A target effective hole mass among crystals that contain germanium

There are 9 candidates, all crystals that contain germanium. The goal is an effective hole mass of 2.274 mₑ, with a tolerance of 0.040 mₑ. Calculations use PBE in VASP, one crystal at a time. All crystal structures come from an earlier relaxation with PBEsol.

Known values of the band gap, from earlier calculations, are as follows:

| candidate | structure | band gap (eV) |
|---|---|---|
| MgZnGeO3 | P3m1 | 0.61 |
| Cs2Ag2SiGeO6 | C2 | 1.62 |
| BaGeO3 | P6_3/mmc | 3.66 |
| HfGeSn2O8 | Immm | 1.51 |
| Li8GeO6 | P6_3cm | 3.70 |
| ZrGeO3 | Pnma | 2.12 |
| ZrZn2Cu4GeS8 | Amm2 | 0.57 |
| GeSnO4 | Cmmm | 1.00 |
| Mg2SiGeN4 | Pc | 3.47 |

Among crystals that contain germanium, a larger band gap mostly goes with a larger effective hole mass. Earlier results show this. The choice of candidate follows it.

MgZnGeO3 is calculated first. It gives 1.540 mₑ.

The value lies below the target. A candidate with a larger band gap is needed. ZrGeO3, at 2.12 eV, gives 1.725 mₑ.

Too low. Mg2SiGeN4, with a larger band gap of 3.47 eV, comes next. It yields 1.679 mₑ.

Mg2SiGeN4 breaks the rule of thumb. Its result lies further from the target. So the band gap is not all that counts. With the result below the target, we try Li8GeO6, whose band gap of 3.70 eV is larger. Its result is 2.277 mₑ.

This is the crystal sought. The search ends after four runs.